Out of 13 crystals of space group P6_3/mmc, we want the one with a mean nearest-neighbour distance of 2.5150 Å within 0.0300 Å. The mean nearest-neighbour distance comes from LDA calculations in VASP, done candidate by candidate.

The candidates and their known mean atomic mass are listed in the table below.

\begin{tabular}{lr}
\hline
candidate & mean atomic mass (u) \\
\hline
InTe & 121.21 \\
CsBa2 & 135.86 \\
Ti2CS & 34.95 \\
Cu3Pd & 74.26 \\
LiO & 11.47 \\
VP & 40.96 \\
Cr2GaC & 46.43 \\
Nb2SnC & 79.13 \\
InPd2 & 109.22 \\
Ti2Ga & 55.15 \\
Cr2GeC & 47.16 \\
HfP & 104.73 \\
Co & 58.93 \\
\hline
\end{tabular}

Earlier results for crystals of space group P6_3/mmc show that those with a higher mean atomic mass mostly have a larger mean nearest-neighbour distance. We use this to guide the choice among the candidates.

1. The first candidate is InTe. Its mean nearest-neighbour distance comes out as 2.7799 Å.
2. That is too high, so next we take a crystal with a lower mean atomic mass: HfP, whose mean atomic mass is 104.73 u. It gives 2.5516 Å.
3. The result is above the target. We move to a lower mean atomic mass and pick Cu3Pd (74.26 u), which gives 2.5234 Å.

The result lies within the tolerance, so this crystal is the one we wanted.